What strain along [110] under uniaxial stress puts the minimum direct gap of GaP (zinc blende) at 1.774 eV? Within 0.020 eV is good enough. We try settings one by one with RPBE in Elk. Before these runs, the structures had already been relaxed, using PBEsol. The choices are 0, +1.5, +3 and +4.5 %. Those are the only settings we can run.

At 0 %, the result is 2.028 eV. That's our starting point. Too high at the extreme setting. So we can drop that end and look only the other way. +1.5 % is next. The result is 1.902 eV. Put a straight line through those two points. The target sits at roughly +3.0 %. We run +3 %, the nearest setting, and get 1.766 eV. This one is within the tolerance. So we are finished. It took three runs.